For KTaO3 (cubic perovskite), what share of O replaced by N gives a maximum gap near the Fermi level of 0.835 eV within 0.090 eV? Calculations with r2SCAN, done in VASP, will tell us. The available settings are 0, 4.17, 8.33 and 16.67 %. Any answer therefore has to be one of these values.

A first run at 4.17 % returns 1.566 eV. The value is too high so far. Since one result says nothing about the direction, we try a second setting, 0 %, and obtain 2.594 eV.

Assuming the result changes linearly through the last two runs, the target lies at about 7.1 %. Using the nearest possible setting, 8.33 %, we obtain 1.552 eV. The last two runs define a straight line, and it meets the target at about 14.1 %. Since 16.67 % is the nearest setting we can use, we run there and find 0.858 eV. That is close enough to the target of 0.835 eV, and no further runs were needed. In total the search took four runs.